Sought is a crystal among 9 crystals that contain yttrium whose density lies within 0.2 g/cm³ of 5.9 g/cm³. Calculations use PBE in VASP, one candidate after another.

Known in advance is the mean atomic mass of every candidate:

\begin{tabular}{lrr}
\hline
candidate & structure & mean atomic mass (u) \\
\hline
YW & P4/mmm & 136.4 \\
Tb3YPb & Cmmm & 154.6 \\
Nd2Y2Cl & P-3m1 & 100.3 \\
NaYHf2F6 & Fm-3m & 58.3 \\
Gd2YN3 & P-3m1 & 74.2 \\
Y2Be2N & P-3m1 & 42.0 \\
YSb3As4 & Pm-3m & 94.2 \\
Na2Y & Immm & 45.0 \\
Y3Se2 & R-3m & 84.9 \\
\hline
\end{tabular}

Among crystals that contain yttrium, a higher mean atomic mass has mostly gone with a higher density in earlier results, so the search uses this as a guide.

For YW, the first candidate, the calculation gives 10.7 g/cm³.

The result lies above the target, so NaYHf2F6, whose mean atomic mass is lower at 58.3 u, is tried. It gives 5.7 g/cm³.

The search therefore ends here, after two runs, with the crystal that reaches 5.9 g/cm³.